Search for In2AsP (Cm): at what share of In replaced by Al is the density equal to 3.10 g/cm³, within 0.10 g/cm³? Each run is an r2SCAN calculation in GPAW. Runs are available only at 0, 16.7, 66.7, 83.3 and 100 %.

The search starts at 16.7 %. The result is 4.89 g/cm³. Too high. A second run at 0 % shows which way to go. It gives 5.16 g/cm³. The last step went the wrong way. The next run is at 66.7 %, on the other side. It gives 3.89 g/cm³.

That step was too small. The next run goes further, to 100 %. It gives 3.05 g/cm³. That is close enough to 3.10 g/cm³. Search done after four runs. For exactly 3.10 g/cm³, interpolation between runs gives about 98.0 %.